### A target formation energy among crystals of space group C2/m

This section looks for a crystal among 12 crystals of space group C2/m whose formation energy is −0.7305 eV/atom, give or take 0.0900 eV/atom. Candidates are calculated one by one with revPBE in SIESTA.

The mean atomic mass is already known for each candidate and is listed below.

```
candidate  mean atomic mass (u)
Mn4CdO8                    35.4
Sr2HfTiN4                  57.2
Ta4Co7Cu                  100.0
Sn5Te4Se                  118.3
MgSiO3                     20.1
FeNiO2                     36.6
V2NiS4                     41.3
Zn5Te4Se                   91.6
ZnFeO2                     38.3
VNi4Mo                     63.6
Nb2O5                      38.0
Zr5C2N3                    52.2
```

Among crystals of space group C2/m, earlier results indicate that the mean atomic mass and the formation energy tend to rise together. This is used to guide the choice.

The first candidate is Zn5Te4Se, with a formation energy of −0.2416 eV/atom. That is too high, so we turn to a crystal with a lower mean atomic mass: VNi4Mo, whose mean atomic mass is 63.6 u. It gives −0.1609 eV/atom. Here the trend fails: VNi4Mo lands further from the target, so factors other than the mean atomic mass must play a part. The search goes on. With the result above the target, we try V2NiS4, whose mean atomic mass of 41.3 u is lower. Its result is −0.7558 eV/atom. The result of −0.7558 eV/atom for V2NiS4 is close enough to −0.7305 eV/atom, so we stop here after three runs.